This section determines the share of Ge replaced by Si for which the formation energy of GeO2 (P4_12_12) is -1.765 eV/atom within 0.060 eV/atom. All runs use PBE in VASP. Runs are available at 0, 25, 50, 75 and 100 % and at no intermediate or further settings.

At 50 %, the first calculation gives -2.197 eV/atom. The result is too low. A second run at 75 % is needed to see the direction of the change and gives -2.504 eV/atom. Drawing a straight line through the last two points puts the target near 15 %. The run at 25 %, the nearest available setting, gives -1.906 eV/atom. Since the value moved toward the target but did not reach it, the next run is at 0 %, further in the same direction. It gives -1.615 eV/atom. No available setting meets the target. The neighbouring settings 0 % and 25 % give results on either side of -1.765 eV/atom, both outside the tolerance. 25 % comes closest with -1.906 eV/atom, and linear interpolation places the target at about 13 %.